To find the biaxial strain in the (001) plane that gives TaWCN (Pm) a mean nearest-neighbour distance of 2.2108 Å (within 0.0020 Å), we ran a series of r2SCAN calculations in the unnamed plane-wave code. For this question, the choice is limited to 0, +1.5, +3 and +4.5 %, since those are the only settings at which runs are possible.

A first calculation at +4.5 % returns 2.2252 Å. The current value is too high, and stretching a crystal usually moves its atoms apart. This points to +1.5 % as the next setting. The run gives 2.1967 Å. Drawing a straight line through the last two results, the target falls at about +3.0 %. The nearest setting we can use is +3 %. It gives 2.2113 Å. With 2.2113 Å at +3 %, the value is close enough to 2.2108 Å, and the search ends.